## The minimum direct gap of LiF (rock salt) as a function of biaxial strain in the (111) plane: locating the target

This part of the work searches over biaxial strain in the (111) plane for LiF (rock salt) until its minimum direct gap matches 10.09 eV to within 0.01 eV, using SCAN calculations in GPAW 26.7.0. We can carry out the calculations at -0.5, 0, +0.5 and +1 %, and at no other settings.

Starting from +0.5 %, we get 10.00 eV. This falls short of the target, and a single run gives no direction, so we added a run at -0.5 %. The result is 10.16 eV. The linear estimate from the two most recent runs is about -0.06 %, so we went to the nearest available setting, 0 %. That gives 10.09 eV. This meets the target of 10.09 eV within the tolerance, and the search is finished.